The task is to find, among 14 crystals of three elements, a crystal whose maximum zone-centre phonon frequency without LO shift is 592 cm⁻¹, to within 20 cm⁻¹. Each candidate is calculated in turn with MACE-MPA-0 in MACE.

The table below lists the volume per atom of each candidate, taken from earlier calculations.

```
candidate	structure	volume per atom (Å³)
GeSnO4	F-43m	25.55
InCu3S3	R-3	18.14
CdCuO2	R3m	14.24
In3ICl2	P-6m2	37.46
CoPd3Si8	Pmmm	15.43
ZnFe6Ge	P2/m	12.47
MgHg4O5	R3m	17.16
NbRh6Ge6	P6/mmm	15.60
LuNbO4	Cmmm	13.10
Cu3AgO2	R-3m	14.54
HfTaC2	P4/nmm	11.77
NaAu4Bi2	R-3m	23.10
HgCdSe2	P3m1	30.69
HfMoC2	P4/mmm	11.40
```

For crystals of three elements, a larger volume per atom has mostly gone together with a lower maximum zone-centre phonon frequency without LO shift in earlier results. We use this to decide which candidate to try.

The search starts with NaAu4Bi2, which gives 152 cm⁻¹. As the value falls short of the target, a crystal with a smaller volume per atom is chosen next. This is HfMoC2, at 11.40 Å³, and the result is 587 cm⁻¹. This crystal therefore meets the target, and the search stops after two runs.